To find the biaxial strain in the (001) plane at which La3Ti2N3O4 (I-4m2) has a band gap of 0.999 eV (within 0.010 eV), I did a series of PBEsol runs with VASP 6.6.1. Bear in mind that the only settings available for runs are -4.5, -3, -1.5 and 0 %.

At 0 %, the starting point, the result was 0.930 eV. The opening run took the setting at one limit of the range and fell short. Every remaining candidate therefore lay on one side, and −1.5 % came next, giving 1.004 eV. That falls within the tolerance, so no further runs were needed. Exactly 0.999 eV would, by interpolation between the runs, correspond to about −1.40 %.